### Crystals with the rock-salt structure selected by their shear modulus

The aim is to find, among 10 crystals with the rock-salt structure, a crystal with a shear modulus of 44.7 GPa, allowing 5.0 GPa. Calculations with SevenNet-l3i5 in SevenNet are done for one candidate after another.

Earlier calculations provide the mean nearest-neighbour distance for all of the candidates, summarised in the table that follows.

```
candidate,mean nearest-neighbour distance (Å)
PbTe,3.2838
ZnO,2.1690
PbS,3.0045
MgS,2.6141
TiN,2.1255
NbC,2.2527
ZnS,2.5589
ZrAs,2.7405
PbSe,3.1101
ScN,2.2553
```

Among crystals with the rock-salt structure, a larger mean nearest-neighbour distance has mostly gone together with a lower shear modulus in earlier results, and the search makes use of this.

The first candidate is PbSe, and its shear modulus comes out as 21.4 GPa. Being below the target, this result leads us to ZrAs, which has a smaller mean nearest-neighbour distance of 2.7405 Å. The calculation returns 44.8 GPa. Since this result falls within the tolerance, this is the crystal that was sought, found after two runs.